Search for the strain along [0001] under uniaxial stress at which ScInN2 (R-3m) reaches a target volume per atom

The target is a volume per atom of 11.85 Å³ for ScInN2 (R-3m), with an accepted deviation of 0.01 Å³. The required strain along [0001] under uniaxial stress is found from a series of PET-MAD-S 1.6 calculations in UPET. Calculations can be performed only at -0.75, 0, +0.75 and +1.5 %.

The search is started at 0 %, where 11.90 Å³ is found. Because stretching a crystal usually gives it more volume and the current value is too high, −0.75 % is chosen for the next run. It yields 11.85 Å³. This is within the tolerance around the target of 11.85 Å³, and the search is ended after two runs.